The question is at which pressure the change in volume per atom of Lu2Si2O7 (C2/m) reaches −2.7 %, to within 0.4 %. We answer it by calculation with r2SCAN-L in VASP. It is worth stating the constraint explicitly: the only settings available for runs are 4, 8, 12 and 16 GPa.

The first run, at 8 GPa, gives −4.8 %.

That is too low, and from one run we cannot tell which way to go. So we try 4 GPa as well, which gives −2.5 %.

This is within the tolerance, and the search is complete after two runs.